Calculations with RPBE+D3 in GPAW, one candidate at a time, are used to find which of 12 crystals that contain nitrogen has a density of 1.7 g/cm³, allowing 0.1 g/cm³. The following table gives the known mean atomic mass for every candidate.

| candidate | mean atomic mass (u) |
|---|---|
| AlBPN (P-6m2) | 20.69 |
| AlGa2BAs2N2 (P3m1) | 44.39 |
| GaBPN (P-6m2) | 31.38 |
| Al2PN (P3m1) | 24.74 |
| Li3N (P6_3/mmc) | 8.71 |
| B4SbN3 (P-6m2) | 25.88 |
| AlGaPN (Pmc2_1) | 35.42 |
| GaIn2N3 (P-3m1) | 56.90 |
| AlGa2SbAs2N2 (P3m1) | 58.26 |
| Ga4As3N (P-43m) | 64.71 |
| AlGa2InAs2N2 (P3m1) | 57.39 |
| GaN (zinc blende) | 41.87 |

Among crystals that contain nitrogen, the mean atomic mass and the density tend to rise together in earlier results, so a higher mean atomic mass points to a higher density. This helps decide where to look. To start with, AlGa2SbAs2N2 is calculated and gives 5.4 g/cm³. Since the value is above the target, the search moves to a crystal with a lower mean atomic mass, namely AlBPN (20.69 u), which gives 2.4 g/cm³. Drawing a straight line through the two latest results suggests a mean atomic mass of roughly 11.92 u. The nearest remaining candidate is Li3N, at 8.71 u, which yields 1.7 g/cm³. That falls inside the tolerance, so this is the crystal the search set out to find.